Matching the density of MgHgTe2 (I-42d) to a target value through the pressure

At which pressure does the density of MgHgTe2 (I-42d) come to 6.056 g/cm³, within 0.020 g/cm³? This is determined with r2SCAN+SOC in the unnamed plane-wave code. No settings other than 0, 1, 2 and 3 GPa were considered in the runs.

The search is started at 0 GPa, which gives 5.789 g/cm³. It is known that pressure raises the density. As the current value is too low, 2 GPa is run next and gives 6.064 g/cm³. At 2 GPa, a value of 6.064 g/cm³ is found, which meets the target. The search required two runs.